### Selection among crystals that contain mercury by density

A crystal with a density of 5.37 g/cm³ within 0.20 g/cm³ is sought among 8 crystals that contain mercury. The calculations, performed one candidate at a time, employ PBE in SIESTA 5.4.2.

The table below lists the previously known mean atomic mass of each candidate.

| candidate | structure | mean atomic mass (u) |
|---|---|---|
| Hg6SeS5 | C2/m | 120.2 |
| Zn2HgTe2Se | P3m1 | 110.9 |
| CdHgS2 | Cm | 94.3 |
| ZrCu2Hg | Heusler | 104.7 |
| Mg5ZnHg2Se4S4 | P1 | 64.5 |
| V12CdHgGe2 | Fm-3 | 66.8 |
| Hg3SbP | Pmm2 | 150.9 |
| V6HgGe | Pm-3 | 72.4 |

As earlier results for crystals that contain mercury show, candidates whose mean atomic mass is higher usually have a density that is higher as well. The search is steered by this trend.

The initial candidate, Mg5ZnHg2Se4S4, returns a density of 4.12 g/cm³. The result being too low, the search proceeds to V6HgGe, whose mean atomic mass of 72.4 u is higher. It returns 8.37 g/cm³. A linear estimate places the target at a mean atomic mass of about 66.8 u. Among the candidates still available, V12CdHgGe2 (66.8 u) lies nearest and returns 7.73 g/cm³. Based on the results obtained so far and the rule guiding the search, the desired crystal would be expected to have a mean atomic mass between 64.5 u and 66.8 u. None of the remaining candidates falls within this interval, so the search concludes without a match after three runs. The closest result was that of Mg5ZnHg2Se4S4, at 4.12 g/cm³.